# Search over pressure for a set mean nearest-neighbour distance in KIn9Co2 (P6/mmm)

At what pressure does the mean nearest-neighbour distance of KIn9Co2 (P6/mmm) reach 2.7738 Å, within 0.0010 Å? Calculations with r2SCAN in the unnamed plane-wave code answer this. Runs are available only at 0, 0.5, 1 and 2 GPa.

The first run, at 0 GPa, gives 2.7838 Å. A value that is too high calls for a change of setting. It is known that pressure usually brings the atoms closer together. This points to 1 GPa. With 1 GPa, the value is 2.7713 Å.

One result at 0 GPa and one at 1 GPa lie on either side of the target. The next run is at 0.5 GPa, in between. It gives 2.7778 Å. The results for 0.5 GPa and 1 GPa lie on either side of 2.7738 Å. These two settings are neighbours, so nothing lies between them. Neither is close enough. 1 GPa comes closest, with 2.7713 Å. Interpolating in a straight line gives about 0.81 GPa.